# A worked example: screening crystals that contain niobium by transverse speed of sound

Here we search among 16 crystals that contain niobium for a transverse speed of sound of 6.177 km/s. A result within 0.060 km/s counts as a match. We calculate the candidates one after another with PET-OMAD-S in UPET 0.3.1.

Earlier calculations give us the mean nearest-neighbour distance of every candidate. These values are collected in the following table.

| candidate | structure | mean nearest-neighbour distance (Å) |
|---|---|---|
| NbWMo2 | P2/m | 2.732 |
| HfNb5C3N3 | Cm | 2.184 |
| Ta2NbC3 | I4/mmm | 2.203 |
| NbMo2 | Fmmm | 2.703 |
| Ba2NbAlO6 | Fm-3m | 2.139 |
| NbC | WC type | 2.257 |
| TaNbAl6 | Cmmm | 2.702 |
| TaNbC2 | Cm | 2.208 |
| NbAl12 | Im-3 | 2.747 |
| Ta2NbB6 | R-3m | 1.996 |
| TaNbRh6 | P4/mmm | 2.716 |
| TaNb2VC4 | I-4m2 | 2.167 |
| NaNbO3 | R3c | 1.998 |
| TiNbB4 | P6/mmm | 1.974 |
| Nb3W | Fm-3m | 2.806 |
| Ta2Nb2V3N7 | C2/m | 2.065 |

Among crystals that contain niobium, a larger mean nearest-neighbour distance mostly goes together with a lower transverse speed of sound, as earlier results show. This gives us a useful hint for choosing the next candidate.

1. We begin the search with NbAl12. The result is 3.317 km/s.
2. Too low, so next comes TiNbB4 with a smaller mean nearest-neighbour distance of 1.974 Å, giving 6.166 km/s.

We can stop here: this crystal meets the target of 6.177 km/s.